The aim here is to find the strain along [001] under uniaxial stress at which the transverse strain of AlInP2 (P-4m2) reaches -0.19 %, within 0.03 %. The calculations use r2SCAN+rVV10 in VASP 6.6.1. Only the settings -1, -0.5, +0.5 and +1 % were available for the calculations.

Our first run is at -0.5 %, and it comes out at 0.17 %.

The value so far is too high. Since a crystal that is stretched in one direction usually shrinks across it, the next setting should lie on the side that corrects this, so we try +1 %, which gives -0.34 %.

From the last two runs, a linear estimate gives about +0.56 %. We take the nearest available setting, +0.5 %, and obtain -0.17 %.

Since the result now agrees with the target within the tolerance, no further runs are needed.